## The strain along [111] under uniaxial stress at which MnAu2Sn (Heusler) reaches a target density

The question was at which strain along [111] under uniaxial stress the density of MnAu2Sn (Heusler) comes to 13.194 g/cm³, within 0.005 g/cm³. We answered it with PBEsol calculations in VASP 6.6.1. Calculations are available only at -1.5, -0.75, 0, +0.75 and +1.5 %.

The first run, at +1.5 %, gave 13.098 g/cm³. So far the result is too low. It is known that stretching a crystal usually lowers its density. The search therefore moves to +0.75 %. There the value is 13.117 g/cm³.

A linear estimate from the last two runs places the target near −2.29 %. We used the nearest available setting, −1.5 %, and obtained 13.195 g/cm³. This meets the tolerance. In total, the search required three runs.